A search over biaxial strain in the (0001) plane for a chosen electronic permittivity of Ga6PN5 (P31m)

To find the biaxial strain in the (0001) plane at which Ga6PN5 (P31m) had an electronic permittivity of 6.512, within 0.006, a series of r2SCAN calculations was run in the unnamed code. Prior to these calculations, PBEsol had been used to relax the crystal structures. The calculations were restricted to the settings 0, +0.5, +1 and +1.5 %, and no other values were accessible.

The first run, at 0 %, gave 6.390. At the outermost setting the value was too low. This left the settings on one side only, and of these +0.5 % was taken next. It gave 6.428. A linear estimate from the last two runs put the target at about +1.61 %, so the next run was made at the nearest available setting, +1.5 %. It gave 6.514. The search was therefore finished, having reached 6.512 within the tolerance.

The runs were recorded as follows, listed in the order of execution.

```
strain (%),electronic relative permittivity
0,6.390
0.5,6.428
1.5,6.514
```